We look for the share of Te replaced by Se that brings the volume per atom of PtMo3Te8 (Pmm2) to 22.9 Å³ (tolerance 0.3 Å³), calculating with rVV10 in the unnamed plane-wave code. Runs are restricted to 0, 37.5, 50, 75 and 100 %, and no other settings can be requested.

The search begins at 50 %, with a result of 24.3 Å³.

The value is too high. With a single point the direction is unclear, so we try 100 %, which gives 21.8 Å³.

From a linear estimate the target lies at about 78 %. Running at the nearest setting, 75 %, yields 23.1 Å³.

This matches the target of 22.9 Å³ within tolerance. The search stops after three runs.